# Searching among crystals of space group P2/m that contain nitrogen for a target bulk modulus

Which of 12 crystals of space group P2/m that contain nitrogen has a bulk modulus of 171 GPa, to within 8 GPa? To answer this, the bulk modulus is calculated with PBEsol in the unnamed plane-wave code for one candidate at a time. The table below lists the mean nearest-neighbour distance of each candidate, taken from earlier calculations.

```
candidate     mean nearest-neighbour distance (Å)
ZrNbMo2N4                                   2.182
WMo3N4                                      2.156
NaScZn4N4                                   2.062
SrCu2N2                                     2.026
Sc4Al3InN8                                  2.135
YSc2InN4                                    2.272
HfTiMo2N4                                   2.158
ZrHfMo2N4                                   2.198
Zr5HfN6                                     2.258
Sc4AlGa2InN8                                2.127
Sc4Al2GaInN8                                2.144
Sc4Ga3InN8                                  2.120
```

In earlier results for crystals of space group P2/m that contain nitrogen, the mean nearest-neighbour distance and the bulk modulus mostly rise together, those with a larger mean nearest-neighbour distance having a higher bulk modulus. This serves as a guide to the choice.

Sc4AlGa2InN8 is calculated first and gives 188 GPa. To lower the result, the search moves to a smaller mean nearest-neighbour distance, selecting Sc4Ga3InN8 (2.120 Å). The value obtained is 176 GPa. The result matches the target of 171 GPa, so this crystal is the one sought.